Which of 12 crystals that contain aluminium has a maximum zone-centre phonon frequency without LO shift of 378 cm⁻¹, within 20 cm⁻¹? To find out, we calculate the maximum zone-centre phonon frequency without LO shift of one candidate after another with PET-OMat-S in UPET 0.3.1. Previous calculations have established the mean nearest-neighbour distance of each candidate. These values are collected here.

| candidate | mean nearest-neighbour distance (Å) |
|---|---|
| AlGa2BN4 (P-42m) | 1.76 |
| TiNbAl2Ru4 (P4/mmm) | 2.65 |
| Al2Cd3Pd3 (Pmm2) | 2.79 |
| Al3Ga2SbAs4 (I-4m2) | 2.51 |
| LaAlFe2O6 (R3) | 2.01 |
| AlGa3P3N (Pmm2) | 2.23 |
| Al2GaAs2P (Cm) | 2.42 |
| AlFe2Co (P4/mmm) | 2.51 |
| TiAl2Ni3 (P-3m1) | 2.52 |
| TiAl2Co (Pmn2_1) | 2.60 |
| Gd2MnAlO6 (R-3) | 2.00 |
| TiAl5WMo (P4/mmm) | 2.72 |

In earlier results for crystals that contain aluminium, crystals with a larger mean nearest-neighbour distance were mostly found to have a lower maximum zone-centre phonon frequency without LO shift. This is taken into account when selecting the next candidate. The first candidate is Gd2MnAlO6, and its maximum zone-centre phonon frequency without LO shift comes out as 698 cm⁻¹. To bring the value down, we go to a larger mean nearest-neighbour distance. The candidate TiNbAl2Ru4, at 2.65 Å, gives 351 cm⁻¹. From a linear estimate through the last two results, the target lies near a mean nearest-neighbour distance of 2.60 Å. The closest remaining candidate is TiAl2Co, at 2.60 Å, which gives 394 cm⁻¹. This crystal is the one sought, and the search ends with three runs in total.